Calculations with PBEsol+D3 in SIESTA are used to find the shear strain between [0001] and [1-100] at which ZnTe (wurtzite) has a minimum direct gap of 1.664 eV, to within 0.005 eV. No settings other than 0, +1.12, +2.25 and +3.38 % were considered in the runs.

A first run at 0 % gives 1.693 eV. A value that is too high was obtained in the first run, which used the extreme setting. Only one side is therefore left, and +1.12 % is run next, giving 1.662 eV. The target is thus met within the tolerance after two runs. An interpolation between the runs gives about +1.05 % as the setting for exactly 1.664 eV.